Calculations with PBE in SIESTA were used to determine the biaxial strain in the (001) plane at which the volume per atom of Na3VO4 (I-42m) reaches 15.565 Å³, within 0.010 Å³. No settings other than 0, +0.8, +1.6 and +2.4 % were considered in the calculations.

First, a run at +1.6 % is performed, giving 15.639 Å³.

The next run used +0.8 %, which gave 15.570 Å³. This setting was chosen on the side indicated by physics, since stretching a crystal usually gives it more volume and the preceding value was too high.

The deviation from the target is within the tolerance. The search was therefore closed.